Calculations with LDA in CP2K 2026.2 were used to find the pressure that brings the volume per atom of Si7Ge3 (Imm2) to 19.8 Å³ within 0.1 Å³. Calculations are available only at 0, 2, 4 and 6 GPa.

The search starts at 0 GPa, with a result of 20.2 Å³. The result is too high. The side of the next step is fixed by the fact that pressure lowers the volume per atom, and the run at 4 GPa gave 19.4 Å³. From a straight line through the previous two runs, the target is expected at about 2.0 GPa. The next run was therefore made at 2 GPa and gives 19.8 Å³. The result agrees with the target of 19.8 Å³ within the tolerance, so no further runs were made.